Using PBEsol in the unnamed code, we calculate the in-plane stress of Ga2InSbAs2 (Imm2) at several settings of the biaxial strain in the (001) plane, looking for the one that gives -1.016 GPa within 0.200 GPa. Runs are available at -2, -1, +1 and +2 % and at no other settings.

Starting at +1 %, the calculation returns 0.842 GPa.

A value that is too high can be corrected with some basic physics: more stretching needs more tensile stress. So we move to -1 %. This gives -0.908 GPa. With -0.908 GPa at -1 %, the target is met, and the search is done after two runs.